A screen of crystals that contain hafnium for a chosen density

Which of 13 crystals that contain hafnium has a density of 13.2 g/cm³, within 0.4 g/cm³? We calculate the density one candidate at a time with SevenNet-0 in SevenNet.

The candidates and their known mean atomic masses are as follows.

```
candidate   structure  mean atomic mass (u)
HfAlC2           R-3m                    57
Hf2TiO6         P-3m1                    56
HfTi3O8            Pm                    38
Hf2TaWC4         C2/m                    96
Zr2HfTiSe8      P-4m2                    87
Mg2HfTiO6      P4/mmm                    37
Hf2CN            Pmmn                    96
MgHfTiO5         Amm2                    41
HfWN             P31m                   125
Zr2HfTi3N6       P3m1                    49
Hf2SiGeO8        P2/m                    49
ZrHfTi2O8       I-4m2                    41
Hf2VRu3Si3       Amm2                    88
```

Among crystals that contain hafnium, a higher mean atomic mass has mostly gone with a higher density in earlier results, and the search uses this as a guide.

For Zr2HfTi3N6, the first candidate, the result is 7.5 g/cm³. With the result too low, we turn to Hf2CN, which has a higher mean atomic mass (96 u). Result: 13.1 g/cm³. This crystal is the one sought, so the search ends after two runs.